Among 12 crystals of space group P-43m that contain sulfur, one with an elastic constant C11 of 52.5 GPa to within 2.0 GPa is sought. Candidates are calculated one after another, using MACE-MPA-0 in MACE 0.3.16.

Earlier calculations give the following values of formation energy for the candidates.

```
candidate  formation energy (eV/atom)
Cu3SbS4                         -0.23
ZnCd3S4                         -0.68
Li3NbS4                         -1.15
Rb4SeS4                         -0.68
Na3TaS4                         -1.08
KMnCu3S4                        -0.49
K4SeS4                          -0.68
TaAu3S4                         -0.33
KVCu3S4                         -0.64
Au4SO                           -0.03
Cu3BiS4                         -0.22
NbCu3S4                         -0.61
```

For crystals of space group P-43m that contain sulfur, earlier results indicate that the elastic constant C11 is mostly higher where the formation energy is higher. This trend is used to select the next candidate.

1. The search begins with Li3NbS4, which gives 39.4 GPa.
2. This is below the target, so a crystal with a higher formation energy is taken next: Na3TaS4, with a formation energy of -1.08 eV/atom. It gives 14.1 GPa.
3. The value for Na3TaS4 runs counter to the rule of thumb and moves away from the target. Factors other than the formation energy evidently contribute, and further candidates are examined. Since the value falls short of the target, the search moves to a higher formation energy and takes KMnCu3S4 (-0.49 eV/atom). Its result is 53.0 GPa.

The value is within the tolerance of the target, so this is the crystal that was looked for, and three runs were needed.